## Finding the biaxial strain in the (0001) plane at which WMoSe4 (P-6m2) reaches a target band gap

We search for the biaxial strain in the (0001) plane at which the band gap of WMoSe4 (P-6m2) equals 0.66 eV within 0.01 eV, using LDA in FLEUR. The geometries are those obtained by relaxing each crystal with r2SCAN+D3(BJ). Runs can only be done at -1, 0, +1 and +2 %. Nothing in between is available.

A first run at 0 % gives a value of 0.85 eV. The first value lies above the target. Which way to move is not yet known, so a second run follows at −1 %, with 0.88 eV. The last step went the wrong way, so the next run is at +2 %, on the other side. It gives 0.66 eV. The target of 0.66 eV is met within the tolerance, and the search finishes after three runs.